**Searching crystals that contain copper for a target density**

Among 12 crystals that contain copper, we look for a density of 7.660 g/cm³, give or take 0.300 g/cm³. The candidates are calculated one after another using PBEsol in the unnamed code. For every candidate, the mean atomic mass is already known and listed here.

| candidate | structure | mean atomic mass (u) |
|---|---|---|
| Ga3InCu4O8 | P-3m1 | 44.14 |
| Li2CuO2 | Immm | 21.88 |
| Cu2Ir | I4/mmm | 106.44 |
| LaCuO2 | R-3m | 58.61 |
| Cu2Ru | Immm | 76.05 |
| Cu2AgBi | F-43m | 110.99 |
| CsCuMoS4 | F-43m | 60.09 |
| AlCu2Sn3 | Fmm2 | 85.03 |
| Ti3CuAgP6TeO24 | R3 | 28.12 |
| TiCuAgRu | I-4m2 | 80.09 |
| ZnGaCuSe3 | Cm | 72.59 |
| Sr2NiCuSb2 | P-6m2 | 90.17 |

For crystals that contain copper, earlier results suggest a simple guide: a higher mean atomic mass usually comes with a higher density.

First up is Cu2AgBi. Its density is 10.663 g/cm³. We need to come down, so we try a lower mean atomic mass: AlCu2Sn3 at 85.03 u, which gives 7.497 g/cm³. That matches the target of 7.660 g/cm³, so this is the crystal we were looking for, found after two runs.